The band gap of crystals of space group I4_1/amd that contain oxygen and the search for a target value

This section identifies which of 10 crystals of space group I4_1/amd that contain oxygen has a band gap of 6.671 eV, within 0.200 eV. We calculated candidates one by one with r2SCAN in the unnamed code.

Earlier calculations provide the mean nearest-neighbour distance for all candidates. The table lists them.

\begin{tabular}{lr}
\hline
candidate & mean nearest-neighbour distance (Å) \\
\hline
Sc2O & 2.19 \\
ThO2 & 2.30 \\
CaO2 & 2.03 \\
ZnAu2O4 & 1.96 \\
SnO2 & 2.05 \\
SrCu2O2 & 1.96 \\
ScAsO4 & 1.76 \\
YPO4 & 1.67 \\
IrO2 & 1.98 \\
LaVO4 & 1.84 \\
\hline
\end{tabular}

For crystals of space group I4_1/amd that contain oxygen, earlier results show that the band gap is mostly smaller where the mean nearest-neighbour distance is larger. The search made use of this.

Sc2O was calculated first. It gives 0.000 eV.

The result falls short of the target. YPO4, with its smaller mean nearest-neighbour distance of 1.67 Å, gives 6.592 eV.

This crystal meets the target of 6.671 eV, and the search ends.